For Al2B4AsN5 (P3m1), we look for the pressure that brings the density to 3.338 g/cm³, within 0.020 g/cm³. Each run uses PBE+D3(BJ) in VASP. Here the calculations cover 0, 1.5, 3 and 6 GPa and no other settings.

We begin with 0 GPa, which gives 3.149 g/cm³. Right now we are too low. Here the physics helps: pressure raises the density. That points us to 3 GPa, which gives 3.344 g/cm³. That falls inside the tolerance around the target, and we are done after two runs.